### Finding the right strain along [001] under uniaxial stress for a chosen density in HfC (rock salt)

We look for the strain along [001] under uniaxial stress that gives HfC (rock salt) a density of 12.66 g/cm³, within 0.02 g/cm³. Each run is a PBE calculation in VASP 6.6.1. Runs were possible at a fixed set of settings only. These were -3, -1.5, 0, +1.5 and +3 %.

The first run is at 0 %. It gives 12.61 g/cm³. It is known that stretching a crystal usually lowers its density. With the value too low, the search turns to -1.5 %. The result there is 12.73 g/cm³. The best the search can offer is 0 %, with 12.61 g/cm³. It is not within the tolerance. The target of 12.66 g/cm³ lies between the results for the neighbouring settings -1.5 % and 0 %. On a straight line between those results, it would be reached at about -0.6 %.